The task is to find the biaxial strain in the (0001) plane that brings the density of CdHgS2 (P3m1) to 6.50 g/cm³, within 0.01 g/cm³. Each run is a calculation with LDA in SIESTA. Only the settings -1.2, 0, +1.2 and +2.4 % can be computed. Values between them are not available.

The search starts at +2.4 %, which gives 6.29 g/cm³.

The current value is too low. We recall that stretching a crystal usually lowers its density. This points to 0 % as the next setting, and the calculation gives 6.43 g/cm³.

The last two runs define a straight line. It meets the target at roughly −1.2 %. The closest setting available is −1.2 %, with a result of 6.50 g/cm³.

The result is close enough to 6.50 g/cm³. The search is complete after three runs.

The table gives every run from the steps above. Rows follow the order of calculation.

```
strain (%)  density (g/cm³)
2.4                    6.29
0                      6.43
−1.2                   6.50
```